This section seeks the strain along [1-100] under uniaxial stress at which Si3N4 (P6_3/m) attains a minimum direct gap of 4.57 eV, to within 0.01 eV, using PBE as implemented in CP2K. The geometries were not relaxed anew here, but taken from an earlier relaxation with PBEsol. Calculations are available only at -2.4, -1.2, 0, +1.2 and +2.4 %, so the answer can be given only in terms of these settings.

A first calculation at 0 % gives a value of 4.52 eV.

This value is below the target, and to find out which way to proceed a second run is made at -2.4 %, which gives 4.45 eV.

A linear estimate based on the last two runs puts the target near +1.7 %. Since the closest setting available is +1.2 %, the run is made there, with a result of 4.54 eV.

From a straight line through the last two results, the target should be reached at about +2.4 %, and the run at the nearest available setting, +2.4 %, yields 4.57 eV.

The result is thus within the tolerance, which concludes the search after four runs.

For reference, the table that follows lists every run discussed so far, arranged in the sequence in which it was performed.

```json
[
  {"strain (%)": 0, "minimum direct gap (eV)": 4.52},
  {"strain (%)": -2.4, "minimum direct gap (eV)": 4.45},
  {"strain (%)": 1.2, "minimum direct gap (eV)": 4.54},
  {"strain (%)": 2.4, "minimum direct gap (eV)": 4.57}
]
```